# Reaching a target change in volume per atom in Mg3PbS4 (R3m) by varying the pressure

This study searches for the pressure that brings the change in volume per atom of Mg3PbS4 (R3m) to -4.920 %, to within 0.300 %, using MACE-MPA-0 calculations in MACE. Runs can be performed at 1, 2, 3 and 4 GPa, and at no settings in between.

A first calculation at 2 GPa returns -4.023 %. The value is above the target. Since one run alone does not indicate the direction, a second calculation follows at 4 GPa, yielding -7.359 %.

According to a straight line through the previous two runs, the target lies at about 2.5 GPa. At 3 GPa, the setting closest to this, the calculation gives -5.761 %. Both neighbouring settings, 2 GPa and 3 GPa, miss the tolerance, although the target of -4.920 % lies between their results. The search therefore reports 3 GPa as the closest, with -5.761 %. Interpolating linearly between the two results gives an estimate of about 2.5 GPa.